For MnFe2Ni9 (P4/mmm), we search for the biaxial strain in the (001) plane that gives a mean nearest-neighbour distance of 2.4905 Å within 0.0010 Å, using MEAM in LAMMPS. A run is possible at -0.8, 0, +0.8 and +1.6 %, and at no setting in between or beyond.

At +0.8 %, the first calculation yields 2.5093 Å.
The current value is too high, and stretching a crystal usually moves its atoms apart. The search therefore continues with 0 %, where it finds 2.5078 Å.
We keep the direction and extend the step to -0.8 %, which returns 2.4909 Å.
That matches the target of 2.4905 Å within the tolerance, and the search ends after three runs.